Dependence of the mean nearest-neighbour distance of Li2TaNbO6 (R3) on the biaxial strain in the (0001) plane and choice of a working point

Target: a mean nearest-neighbour distance of 1.939 Å for Li2TaNbO6 (R3), within 0.001 Å, reached by adjusting the biaxial strain in the (0001) plane. Method: PET-OMat-S+D3(BJ), in UPET. Calculations are available only at the following settings: -1.5, -1, -0.5 and 0 %.

At 0 %, the starting point, the calculation gives 1.953 Å. The value so far is too high. Since stretching a crystal usually moves its atoms apart, the next run moves to -0.5 %, which gives 1.948 Å. A linear estimate from the last two points puts the target near -1.40 %, so the run is made at -1.5 %, the closest setting available, and gives 1.939 Å. The result lies close enough to the target of 1.939 Å, and the search stops after three runs.